**Finding the thickness of a film with (110) faces that gives ZnO (zinc blende) a chosen electron affinity**

For ZnO (zinc blende), the question is which thickness of a film with (110) faces brings the electron affinity to 5.187 eV, within 0.010 eV. Runs with LDA in CP2K settle it. Only a discrete set of settings can be examined here, namely 6.4, 8, 9.7 and 11.3 Å.

We begin at 6.4 Å and obtain 4.929 eV. A value that is too low at the very edge of the range leaves only one side to search. Of the settings on that side, 8 Å comes next. It gives 5.011 eV. The direction was right but the distance too small. The next run, at 11.3 Å, gives 5.188 eV. The result meets the target of 5.187 eV within the tolerance, which ends the search after three runs.